Using SevenNet-0 in SevenNet, we calculate the mean nearest-neighbour distance of 9 crystals that contain zinc one by one until one comes within 0.02 Å of 2.20 Å.

For each candidate the mean atomic mass is already available:

```
candidate,mean atomic mass (u)
ZnCuO2 (P3m1),40.2
Zn5Se2S3 (Cm),58.1
MgZnCd2O4 (P3m1),47.3
ZnAuP3 (C2/m),71.1
KMg2Zn2AsO3 (Amm2),37.9
Zn6TeSeS4 (R3),60.6
MgZnO2 (P3m1),30.4
La2ZnSi3Ge3 (Amm2),71.7
KMg3ZnAsO3 (Amm2),33.4
```

In earlier results for crystals that contain zinc, the crystals with a larger mean nearest-neighbour distance were mostly the ones with a higher mean atomic mass, so we use the mean atomic mass to guide the search.

We start with ZnCuO2, which gives 1.98 Å. Since that falls short, we go for a higher mean atomic mass. Zn6TeSeS4, with a mean atomic mass of 60.6 u, gives 2.40 Å. From the last two results, a straight line suggests a mean atomic mass of about 50.9 u. Among the remaining crystals, MgZnCd2O4 with 47.3 u is closest. It gives 2.07 Å. That is too low, so we pick a crystal with a higher mean atomic mass next: Zn5Se2S3, whose mean atomic mass is 58.1 u. It gives 2.39 Å. We stopped here without a match. Going by the results so far and the rule we searched with, the crystal we want should have a mean atomic mass between 47.3 u and 58.1 u, but none of the untried candidates falls in that range. The closest we got was MgZnCd2O4, at 2.07 Å.